**Selecting from crystals of space group P-3m1 that contain arsenic by band gap**

We have 9 crystals of space group P-3m1 that contain arsenic and want one with a band gap of 2.7 eV, within 0.1 eV. The band gap is calculated for one candidate at a time, with GLLB-SC using GPAW. The crystal structures were relaxed beforehand with PBEsol, a different method from the one used for these values. For each candidate we already know the mean atomic mass, as the following table shows.

<table>
<tr><th>candidate</th><th>mean atomic mass (u)</th></tr>
<tr><td>CaMg2As2</td><td>47.7</td></tr>
<tr><td>SrMg2As2</td><td>57.2</td></tr>
<tr><td>Mg3AsP</td><td>35.8</td></tr>
<tr><td>SrZn2As2</td><td>73.6</td></tr>
<tr><td>SrCd2As2</td><td>92.5</td></tr>
<tr><td>BaMg2As2</td><td>67.2</td></tr>
<tr><td>BaCa2As2</td><td>73.5</td></tr>
<tr><td>BaCd2As2</td><td>102.4</td></tr>
<tr><td>Mg3As2</td><td>44.6</td></tr>
</table>

In earlier results for crystals of space group P-3m1 that contain arsenic, the mean atomic mass and the band gap have mostly moved in opposite directions, so that a higher mean atomic mass usually means a smaller band gap. We follow this pattern when choosing the next candidate. For the first candidate, BaCd2As2, the band gap is 0.8 eV. That is too low, so the next candidate should have a lower mean atomic mass: SrMg2As2, at 57.2 u. It gives 2.7 eV. Since the result lies within the tolerance of the target, this is the crystal we were searching for.